Tuning the maximum atomic spin moment of FeSn (P6/mmm) by biaxial strain in the (0001) plane

The aim was to find the biaxial strain in the (0001) plane at which FeSn (P6/mmm) attained a maximum atomic spin moment of 2.191 μB within 0.010 μB. Calculations were performed with PBE in Quantum ESPRESSO. Only the settings -1.2, 0, +1.2 and +2.4 % were available for the calculations.

The search began at +2.4 %, which gave 2.250 μB. With the first result too high at an end of the available range, all remaining candidates lay on a single side. 0 % was tried next and gave 2.125 μB. A linear estimate from the last two runs placed the target near +1.3 %. The run at +1.2 %, the closest available setting, yielded 2.189 μB. With this value within the tolerance, the search ended.